**Selecting a crystal from crystals that contain potassium by its formation energy**

To find which of 12 crystals that contain potassium reaches a formation energy of −0.927 eV/atom within 0.100 eV/atom, the candidates are calculated in turn with PBEsol in GPAW. Previous calculations have determined the mean nearest-neighbour distance of each candidate. These values are collected in the table below.

```
candidate          mean nearest-neighbour distance (Å)
Rb2KScF6 (I4/m)                                   2.24
KSnI2Br (P4/mmm)                                  3.20
K2Be2SbAs (P-6m2)                                 2.70
KSn2BiO6 (P4/mmm)                                 2.18
KAlF4 (P4/mbm)                                    1.98
K2TaNbO6 (P4mm)                                   2.11
KAlF4 (I-4m2)                                     1.88
KNa2PS4 (I-42m)                                   2.38
KCdBi (P4/nmm)                                    3.21
K4AgAuSbAs (Cm)                                   2.98
RbKMnF4 (I4mm)                                    2.26
KGaHg2 (F-43m)                                    3.18
```

The choice of candidates is guided by earlier results for crystals that contain potassium: there, a larger mean nearest-neighbour distance mostly comes with a higher formation energy.

The first crystal to be calculated is K4AgAuSbAs, and the result is −0.431 eV/atom. Because the value is too high, the search turns to K2Be2SbAs, which has a smaller mean nearest-neighbour distance (2.70 Å). The calculation gives −0.279 eV/atom. The result for K2Be2SbAs moved away from the target, against the rule of thumb, so the mean nearest-neighbour distance is not all that decides the outcome. The search continues. Since the value is too high, a candidate with a smaller mean nearest-neighbour distance is chosen next. This is KNa2PS4, whose mean nearest-neighbour distance is 2.38 Å, and its result is −0.942 eV/atom. The search is complete after three runs, because this crystal matches the target within the tolerance.